For MgCu2 (I4/mmm), we search for the strain along [100] under uniaxial stress that gives a uniaxial stress of −0.8 GPa within 0.1 GPa, using PET-MAD-S 1.6 in UPET 0.3.1. The data set contains runs at -3, -1.5, +1.5 and +3 % only.

A first run at +1.5 % returns 0.2 GPa. The value so far is too high. Since more stretching needs more tensile stress, the search moves to −1.5 %, which gives −0.4 GPa.

A straight line through the last two runs reaches the target at about −3.5 %. The nearest available setting is −3 %, which gives −0.8 GPa. With this result inside the tolerance, the search is complete.